Dependence of the band gap of TiSiC2 (P3m1) on biaxial strain in the (0001) plane

For TiSiC2 (P3m1), the biaxial strain in the (0001) plane is sought at which the band gap comes to 1.77 eV, with a tolerance of 0.01 eV. The runs are G0W0@PBEsol calculations performed in VASP 6.6.1. All values refer to crystal structures that had been relaxed with PBEsol in an earlier step. Runs can be performed at -1.5, 0, +1.5 and +3 % and at no other settings.

A first calculation at 0 % gives 1.67 eV. This is below the target. To establish which way the value changes, a second run is made at +1.5 %, with the result 1.72 eV. The straight line through the two most recent results meets the target at roughly +3.0 %. At +3 %, the nearest setting that can be used, the calculation gives 1.77 eV. The target, 1.77 eV, is thus reached within the tolerance after three runs.

The runs described above are listed below in the order in which they were performed.

\begin{tabular}{lr}
\hline
strain (\%) & band gap (eV) \\
\hline
0 & 1.67 \\
1.5 & 1.72 \\
3 & 1.77 \\
\hline
\end{tabular}